Here we search 11 crystals of space group P4/mmm for one with a net spin moment per atom of 1.88 μB, with a tolerance of 0.07 μB. Each step is a WC calculation in GPAW for a single candidate. The geometry of each crystal comes from an earlier relaxation with PBE, a separate method. The table below lists the density of states near the Fermi level of each candidate, taken from earlier calculations.

| candidate | DOS within 0.2 eV of the Fermi level (states/eV per atom) |
|---|---|
| MnCu3 | 0.55 |
| Fe2CoNi | 1.22 |
| Ba2TaFeO6 | 0.24 |
| Sr2HfRuO6 | 0.28 |
| Al2CoRh | 0.35 |
| Mn2FeNi | 0.99 |
| MnNi2Mo | 0.89 |
| TaFePb2O6 | 0.27 |
| TaFeSn2O6 | 0.31 |
| MnFe2Pt3 | 0.72 |
| Mn2CoNi | 0.82 |

For crystals of space group P4/mmm, earlier results suggest that a higher density of states near the Fermi level usually goes with a larger net spin moment per atom. This helps us decide which candidate to try. Our first calculation is for MnCu3, with a result of 0.90 μB. Too low. The next candidate should have a higher density of states near the Fermi level, so we take Mn2FeNi, at 0.99 states/eV per atom, and get 1.87 μB. This crystal matches the target closely enough, and the search is complete.